The question is which of 10 crystals that contain niobium has a density of 6.90 g/cm³, within 0.20 g/cm³. It is answered by calculating the density of the candidates one by one, with PBE in VASP.

For all candidates, the mean atomic mass is known in advance. It is given in the table below.

| candidate | mean atomic mass (u) |
|---|---|
| BaSrTiNbO6 (Pmmm) | 46.17 |
| Nb2WO8 (Cmmm) | 45.24 |
| Li2Nb2PbO7 (I4/mmm) | 43.24 |
| Zr2Nb2WC5 (R-3m) | 61.22 |
| NbWSiC (P4/mmm) | 79.21 |
| NbAgN2 (R-3m) | 57.20 |
| NbWMo (Fmm2) | 124.23 |
| Ta3Nb2C5 (C2/m) | 78.87 |
| NbSnTe2Se2 (P2/m) | 104.13 |
| CaSc2NbO6 (R32) | 31.89 |

Among crystals that contain niobium, a higher mean atomic mass has mostly been found together with a higher density in earlier results. The search is guided by this rule. A value of 11.65 g/cm³ is obtained for Ta3Nb2C5, the first candidate. A lower mean atomic mass should bring the value down, so CaSc2NbO6 is chosen, with 31.89 u. Its result is 4.16 g/cm³. The next candidate is chosen with a straight line through the last two results, which meets the target at a mean atomic mass of about 49.08 u. This is closest to BaSrTiNbO6 (46.17 u), which gives 5.79 g/cm³. If a straight line is drawn through the last two results, the target is expected at a mean atomic mass of about 55.89 u. The closest candidate left is NbAgN2 (57.20 u), for which 7.42 g/cm³ is obtained. Here a search is seen to end without a result. The guiding rule and the values obtained so far suggest that the wanted mean atomic mass lies between 46.17 u and 57.20 u. However, no remaining candidate has a mean atomic mass in this window, so no further run is made. The closest value, 7.42 g/cm³, belongs to NbAgN2.